For TaNbIn2Fe4 (R-3m), we searched for the biaxial strain in the (0001) plane at which the volume per atom equals 14.2 Å³ to within 0.1 Å³, using PBE as implemented in VASP. Only the settings -1.2, 0, +1.2 and +2.4 % are accessible in these calculations.

At 0 %, the first calculation yields 14.4 Å³. Our value is too high. We know that stretching a crystal usually gives it more volume, so the next setting to try is -1.2 %, and it yields 14.2 Å³. With this, the target of 14.2 Å³ is met within the tolerance, and the search is finished after two runs.